The question is at which strain along [001] under uniaxial stress the volume per atom of YNbCoAu (Amm2) reaches 18.83 Å³, within 0.01 Å³. We answer it with r2SCAN calculations in VASP. For this question, the choice is limited to -1.5, -0.75, 0, +0.75 and +1.5 %, since those are the only settings at which runs are possible.

Run 1 is at 0 % and yields 18.79 Å³. The current value is too low, and stretching a crystal usually gives it more volume. This points to +1.5 % as the next setting. The run gives 18.88 Å³. A straight line through the last two runs reaches the target at about +0.67 %. The nearest available setting is +0.75 %, which gives 18.83 Å³. That meets the target within the tolerance, which ends the search after three runs.